We look for a crystal among 13 lithium vacancies whose defect formation energy is 1.75 eV, within 0.10 eV. The defect formation energy is calculated with PBEsol, using GPAW 26.7.0, for one candidate after the other.

For each candidate we already have the outward shift of the neighbours from previous calculations:

\begin{tabular}{lrrr}
\hline
candidate & crystal structure & defect & mean outward shift of neighbours (Å) \\
\hline
Li3GaIn & R3m & Li vacancy (next to 3 Ga, 4 In and 7 Li), cell of 34 atoms & -0.10 \\
BaLi3GaTe4 & P-43m & Li vacancy, cell of 35 atoms & 0.23 \\
BaLiH3 & cubic perovskite & Li vacancy, cell of 39 atoms & 0.11 \\
LiFeP & P4/nmm & Li vacancy, cell of 23 atoms & -0.01 \\
Li2Si & R-3m & Li vacancy (13-fold site), cell of 23 atoms & -0.04 \\
Li2GaRh & F-43m & Li vacancy (next to 4 Li and 4 Rh), cell of 31 atoms & -0.11 \\
LiZn & CsCl type & Li vacancy, cell of 31 atoms & -0.23 \\
Li6BrCl5 & P2/m & Li vacancy (site 4 of 4), cell of 23 atoms & 0.07 \\
Li15Si4 & I-43d & Li vacancy (12-fold site), cell of 37 atoms & -0.07 \\
Li3Pb & Fm-3m & Li vacancy (next to 4 Li and 4 Pb), cell of 31 atoms & -0.13 \\
Li2Ga & Cmcm & Li vacancy (14-fold site), cell of 35 atoms & -0.13 \\
NaLiY2Se4 & C2/m & Li vacancy, cell of 31 atoms & 0.04 \\
LiCu3 & I4/mmm & Li vacancy, cell of 31 atoms & -0.05 \\
\hline
\end{tabular}

For lithium vacancies, a larger outward shift of the neighbours has mostly gone together with a higher defect formation energy in earlier results, and this helps us decide which candidate to try.

1. A first calculation for the Li vacancy in Li2Ga gives 0.30 eV.
2. The value lies below the target. We therefore choose a crystal with a larger outward shift of the neighbours, namely the Li vacancy in NaLiY2Se4 (0.04 Å), which gives 3.08 eV.
3. Drawing a straight line through the previous two points, the target should be near an outward shift of the neighbours of -0.04 Å. The nearest remaining candidate is the Li vacancy in Li2Si, at -0.04 Å, which gives 0.91 eV.
4. From a linear estimate, an outward shift of the neighbours of about -0.01 Å should hit the target. Of the remaining crystals, the Li vacancy in LiFeP is closest at -0.01 Å, and its result is 1.70 eV.

With a result this close to 1.75 eV, this crystal is the answer, found after four runs.